# Finding the pressure at which GeC (P3m1) reaches a target minimum direct gap

At which pressure does the minimum direct gap of GeC (P3m1) reach 3.72 eV, within 0.01 eV? This question is answered by calculations with r2SCAN in GPAW 26.7.0. Only the settings 0, 5, 10 and 20 GPa can be used in the calculations.

We begin at 0 GPa and obtain 3.53 eV. An extreme setting was tried first. Its result falls short of the target, which leaves settings on one side only. Next: 10 GPa, with 3.75 eV. Since the results at 0 GPa and 10 GPa enclose the target, 5 GPa is chosen next. The value there is 3.72 eV. With this value the target of 3.72 eV is met within the tolerance, and the search is finished.